Which of 11 crystals that contain cadmium has a bulk modulus of 51 GPa, within 1 GPa? The bulk modulus is calculated with HSE06 in VASP 6.6.1, one candidate at a time. Previous calculations supply the mean nearest-neighbour distance for all candidates. They are collected in the following table.

\begin{tabular}{lr}
\hline
candidate & mean nearest-neighbour distance (Å) \\
\hline
CdSe (wurtzite) & 2.66 \\
Cd2TeS (I-42d) & 2.63 \\
Cd2SeS (I-42d) & 2.58 \\
ScCdPS (R3m) & 2.50 \\
Cd4TeSeS2 (I-4) & 2.61 \\
CdSiAs2 (I-42d) & 2.43 \\
CdS (zinc blende) & 2.55 \\
AlCdPS (R3m) & 2.37 \\
InCdPS (R3m) & 2.54 \\
Cd2SiGeP4 (I-4) & 2.34 \\
AlCdAgHgTe4 (I-4) & 2.71 \\
\hline
\end{tabular}

For crystals that contain cadmium, earlier results link mean nearest-neighbour distance and bulk modulus: where the mean nearest-neighbour distance is larger, the bulk modulus is mostly lower. This trend guides the choice.

The calculation for CdSiAs2, the first candidate, gives 70 GPa.

The result is too high. With a larger mean nearest-neighbour distance of 2.63 Å, Cd2TeS is next and gives 48 GPa.

From a straight line through the two latest results, the target lies at a mean nearest-neighbour distance of roughly 2.60 Å. We take Cd4TeSeS2, with 2.61 Å, and obtain 52 GPa.

This is the crystal sought. It was found after three runs.